We want to find the pressure at which the lattice parameter c of Ag (hcp) comes to 4.722 Å, to within 0.003 Å, and use EAM calculations in LAMMPS 22 Jul 2025 for this purpose. The calculations can only be run at the following settings: 0, 1.5, 3 and 4.5 GPa.

At 4.5 GPa, the starting point, the result is 4.658 Å. Our current result is too low. We know from physics that pressure usually shortens the lattice parameters. This points to 3 GPa as the next setting, and the calculation gives 4.678 Å. Drawing a straight line through the last two results, we expect the target near -0.3 GPa. We run the closest available setting, 0 GPa, and obtain 4.720 Å. This agrees with the target within the tolerance, which concludes the search.

The runs described above are listed in the next table in the order in which they were made.

\begin{tabular}{lr}
\hline
pressure (GPa) & c (Å) \\
\hline
4.5 & 4.658 \\
3 & 4.678 \\
0 & 4.720 \\
\hline
\end{tabular}